The aim is to find which of 13 crystals that contain indium has a band gap of 0.741 eV, within 0.080 eV. The band gap is calculated for one candidate at a time, with PBE+rVV10L in VASP 6.6.1. Structural relaxation preceded these calculations and was done with PBEsol. The mean atomic mass of each candidate is already known and listed below.

| candidate | structure | mean atomic mass (u) |
|---|---|---|
| Na2ScInF6 | Fm-3m | 32.0 |
| InN | wurtzite | 64.4 |
| Ga2In4Sb3P3 | Cm | 88.1 |
| LiInO2 | I4_1/amd | 38.4 |
| AlGaInAs3 | Imm2 | 72.7 |
| In2CoAuSn6 | C2 | 119.8 |
| InP | wurtzite | 72.9 |
| InAlSb2 | F-43m | 96.3 |
| SrAl2InSb | P3m1 | 75.6 |
| AlInAs2 | F-43m | 72.9 |
| Ga2In4Sb2AsP3 | Cm | 84.2 |
| ScAlIn4As6 | P3m1 | 81.7 |
| ScAlIn4N6 | P3m1 | 51.3 |

The choice of candidates rests on earlier results for crystals that contain indium. In these, the band gap is mostly smaller where the mean atomic mass is higher.

1. Ga2In4Sb3P3 is calculated first. The result is 0.000 eV.
2. A result that is too low calls for a lower mean atomic mass. The candidate InN has 64.4 u. It yields 0.000 eV.
3. Being below the target, this calls for a candidate with a lower mean atomic mass. LiInO2, at 38.4 u, gives 1.962 eV.
4. Line through the last two results: mean atomic mass ≈ 54.6 u. Nearest candidate left is ScAlIn4N6 at 51.3 u. It gives 0.694 eV.

This value is within the tolerance. The search thus ends after four runs with this crystal.